Searching crystals that contain selenium for a target effective hole mass

The question is which of 14 crystals that contain selenium reaches an effective hole mass of 0.67 mₑ, with a tolerance of 0.02 mₑ. PBE+D3 calculations in VASP test one candidate at a time. The calculations start from structures already relaxed with PBE+D3(BJ). The table lists the band gap for each candidate, taken from earlier calculations.

| candidate | structure | band gap (eV) |
|---|---|---|
| SnSeS | P3m1 | 0.749 |
| In8TeSe6S | R3m | 0.325 |
| In6Se5S | Cm | 0.377 |
| Al2SeS | P6_3mc | 1.213 |
| In4Se3S | P3m1 | 0.397 |
| GaIn3Se3S | Pm | 0.465 |
| GaIn3SeS3 | Pm | 0.699 |
| Ga6Se5S | Cm | 0.867 |
| In3Se2S | Cm | 0.468 |
| In4Se3S | P-6m2 | 0.381 |
| Ga4SeS3 | P3m1 | 1.327 |
| MgSbSe3 | R-3 | 0.864 |
| GaIn3Se2S2 | Pm | 0.540 |
| Ga4TeSe2S | P3m1 | 0.335 |

Within crystals that contain selenium, band gap and effective hole mass mostly rise together in earlier results, with a larger band gap giving a larger effective hole mass. This guides which candidate comes next.

The first candidate is Ga4TeSe2S, and its effective hole mass comes out as 0.26 mₑ. That lies below the target. Choosing a larger band gap leads to MgSbSe3, at 0.864 eV, which gives 0.90 mₑ. A linear estimate puts the target near a band gap of 0.674 eV, so GaIn3SeS3, the nearest remaining at 0.699 eV, comes next. The result is 0.24 mₑ. A straight line through the last two results puts the target at a band gap of about 0.806 eV. Of those left, SnSeS comes nearest (0.749 eV), and it gives 0.68 mₑ. This crystal is the one that was looked for, so the search ends here.